We want the pressure that brings the volume per atom of B2AsN (P-4m2) to 8.912 Å³. A deviation of up to 0.020 Å³ is accepted. The runs use LDA, in Quantum ESPRESSO 7.5. Bear in mind that the runs are limited to 0, 3, 6 and 9 GPa.

A first calculation at 6 GPa gives 9.026 Å³.

So far the value is too high. Since pressure lowers the volume per atom, the search moves to 9 GPa. The result is 8.916 Å³. The result falls within the tolerance. No further runs are needed.